For Cu2O (Pn-3m), the pressure that brings the density to 6.273 g/cm³ within 0.040 g/cm³ was sought through calculations with SevenNet-l3i5 in SevenNet 0.13.0. Only the values 0, 4, 8 and 16 GPa can be sampled in the calculations.

Initially, a value of 6.516 g/cm³ was obtained at 8 GPa. Because pressure raises the density, a value that is too high indicates on which side the next setting should lie. Accordingly, 0 GPa was tried, with a result of 6.062 g/cm³. According to a straight line through the two latest results, the target lies at about 3.7 GPa. At 4 GPa, the nearest possible setting, 6.294 g/cm³ was obtained. This result is within the tolerance, so the search was concluded.